The aim is to locate the biaxial strain in the (0001) plane for which the band gap of Al2SeS (P3m1) comes to 1.775 eV within 0.010 eV, using HSE06@PBE in GPAW. The crystal structures were relaxed beforehand with r2SCAN+D3(BJ). Runs are only possible at 0, +1.5, +3 and +4.5 %, so the answer has to come from one of those settings.

The first run, at 0 %, gives 1.977 eV. The first run used the setting at the very end of the range, and its result was too high, so the search continued with the settings on the only side left, beginning with +3 %. It gave 1.772 eV. That is within the tolerance of the target, so the search stops here. If the value is to be 1.775 eV exactly, interpolation between the runs gives about +2.96 %.